Matching a target volume per atom across crystals of two elements

Among 12 crystals of two elements, we look for a volume per atom of 8.5 Å³, within 0.7 Å³. One candidate at a time, PBE calculations in VASP 6.6.1 give the volume per atom.

The table lists the mean atomic mass of each candidate, which is already known.

| candidate | mean atomic mass (u) |
|---|---|
| Si4Cl (Pm-3m) | 30 |
| Fe3Cl (I4/mmm) | 51 |
| In4Ru (Im-3m) | 112 |
| PC3 (Pm-3n) | 17 |
| Si3B (Fm-3m) | 24 |
| MoTe2 (R-3m) | 117 |
| MgB2 (P6/mmm) | 15 |
| ZrH4 (P4/mmm) | 19 |
| TaIn2 (P6/mmm) | 137 |
| YbAl3 (Cu3Au type) | 63 |
| Pt2C (P-4m2) | 134 |
| Al2Cu (CdI2 type) | 39 |

Earlier results for crystals of two elements suggest a rule of thumb. If the mean atomic mass is higher, the volume per atom is mostly larger as well, and this steers the search.

We begin with Fe3Cl and obtain a volume per atom of 13.7 Å³. Since the value is too high, we try PC3, which has a lower mean atomic mass (17 u). It gives 8.3 Å³. The search therefore ends with this crystal as the one we are looking for.